Which of these 11 films with (001) faces that contain iridium has a surface energy of 2.1 J/m², within 0.1 J/m²? We calculate the surface energy for one candidate at a time, using MACE-MPA-0 in MACE. The table below lists the mean nearest-neighbour distance for each candidate, taken from earlier calculations.

| candidate | crystal structure | film | mean nearest-neighbour distance (Å) |
|---|---|---|---|
| Pt2Ir(001) | Immm | 8.3 Å | 2.70 |
| CoIrGe2(001) | P2_1 | 4.8 Å | 2.45 |
| Ba2IrO4(001) | I4/mmm | 13.2 Å | 2.25 |
| CoIr(001) | C2/m | 8.6 Å | 2.52 |
| IrGe(001) | Pnma | 12.5 Å | 2.48 |
| Pt4Ir(001) | I4/m | 7.9 Å | 2.71 |
| Ir(001) | fcc | 9.6 Å | 2.66 |
| Pd3Ir2(001) | Immm | 20.3 Å | 2.71 |
| CoIrSiGe(001) | P2_1 | 4.8 Å | 2.43 |
| IrWO4(001) | P2_1/c | 7.8 Å | 1.93 |
| PtIrSi2(001) | P2_1/m | 18.3 Å | 2.42 |

To choose well, we use what earlier results show for films with (001) faces that contain iridium, namely that a larger mean nearest-neighbour distance mostly comes with a higher surface energy.

For Pt2Ir(001), the first one we try, the surface energy is 1.9 J/m². That is too low, so next we try a crystal with a larger mean nearest-neighbour distance: Pt4Ir(001), whose mean nearest-neighbour distance is 2.71 Å. It gives 2.1 J/m². We have found our crystal, so the search is finished.